**Finding the pressure that gives Hf2SeS3 (P3m1) a chosen volume per atom**

At which pressure does the volume per atom of Hf2SeS3 (P3m1) come to 19.4 Å³, within 0.1 Å³? We answer this with PBE+D3(BJ) calculations in GPAW. The available settings are 0, 2, 4 and 8 GPa. No others can be used.

A run at 2 GPa comes first. It returns 21.2 Å³. The value so far is too high. We know that pressure lowers the volume per atom. The next setting is therefore 8 GPa. It gives 19.4 Å³. This is within the tolerance. The search ends.